# Finding a crystal with a chosen minimum direct gap among crystals of space group R3m

PBEsol calculations in VASP 6.6.1, one candidate at a time, are used to find which of 16 crystals of space group R3m has a minimum direct gap of 3.302 eV to within 0.100 eV. The candidates and their volumes per atom, as found in earlier calculations, are as follows.

```
candidate    volume per atom (Å³)
CdPb3Te2Se2                  29.2
MgZnS2                       20.8
NaBrO3                       15.5
KBS2                         19.4
Cd5Te3Se2                    31.8
Al4Sb3P                      27.0
AlGa4N5                      11.2
ZnCd3SeS3                    24.1
Mg8Se5S3                     24.7
CuAgBr2                      24.9
AlN                          10.5
YGe3H3O6                     14.0
BaSrIN                       28.5
In4AsP3                      26.1
KPCO                         26.5
GaSb4N5                      18.2
```

The choice of candidates follows a trend seen earlier for crystals of space group R3m. Those with a larger volume per atom mostly have a smaller minimum direct gap.

1. Starting with CdPb3Te2Se2: 0.552 eV.
2. To bring the value up, NaBrO3 is chosen for its smaller volume per atom (15.5 Å³). Result: 3.296 eV.

This crystal is the one that was looked for, and the search ends.